A search among crystals of four elements for a prescribed band gap

Sequential HSE06@PBE calculations in GPAW are used to identify, among 10 crystals of four elements, a crystal with a band gap of 0.94 eV within 0.20 eV. Structural relaxation was performed with PBE before the property calculations. The candidates and their known mean atomic mass:

| candidate | structure | mean atomic mass (u) |
|---|---|---|
| GaInAsP | P-4m2 | 73 |
| AlGaIn2N4 | P222_1 | 48 |
| HfSnPb2O6 | R3m | 81 |
| Li2ZrWO6 | R3 | 38 |
| Mg2ZnTe2S | P3m1 | 67 |
| GaIn3AsP3 | Ima2 | 73 |
| CaZrAl2O6 | P4/mmm | 28 |
| KLaZr2O6 | I-42m | 46 |
| LaIn2BO6 | R32 | 48 |
| NaSn2BiO6 | C2/m | 57 |

Among crystals of four elements, previous calculations indicate that those with a higher mean atomic mass mostly have a smaller band gap, which is used to select the next candidate.

Initial candidate: AlGaIn2N4, with 1.83 eV.

Since the result is too high, the next candidate has a higher mean atomic mass. NaSn2BiO6, with 57 u, gives 3.03 eV.

The value for NaSn2BiO6 does not follow the expected dependence on mean atomic mass. The search proceeds with the remaining candidates. The next candidate, GaInAsP, has a higher mean atomic mass of 73 u, chosen because the last result was too high. Its result is 0.86 eV.

This crystal is therefore identified as the one sought, and no further candidates are examined.